**Crystals that contain sulfur screened for a given density**

This search went through 10 crystals that contain sulfur to find one with a density of 4.9 g/cm³, within 0.2 g/cm³, with the density obtained for each candidate in turn from PBE+D3(BJ) calculations in the unnamed plane-wave code. Before the search, the mean atomic mass of every candidate was already known. The values are listed here.

```
candidate   structure  mean atomic mass (u)
Ga6TeSe2S3         Cm                 66.67
Sn2Se3S         P-3m1                 84.40
LiH3CS3        Pna2_1                 14.77
ScNbS4            I-4                 44.35
SiS2             Ibam                 30.74
NbW3S8       P6_3/mmc                 75.08
Zr3SnSe7S        P3m1                 81.44
BiSbS3         P2_1/m                 85.38
MoTeS             R3m                 85.20
ZrMoS4          P-6m2                 52.57
```

The choice of the next candidate followed earlier results for crystals that contain sulfur, in which a higher mean atomic mass was mostly accompanied by a higher density. First, ZrMoS4 was calculated, giving a density of 4.5 g/cm³. Because the last result was too low, Ga6TeSe2S3, with a higher mean atomic mass of 66.67 u, was calculated next and gave 4.6 g/cm³. With the result too low, we chose NbW3S8, whose mean atomic mass of 75.08 u was higher. Its calculation gave 7.1 g/cm³. At this point the search was ended. The results gathered over three runs and the rule behind the search indicated a mean atomic mass between 66.67 u and 75.08 u for the wanted crystal, but no candidate that had not yet been tried lay there. The closest value recorded was 4.6 g/cm³, found for Ga6TeSe2S3.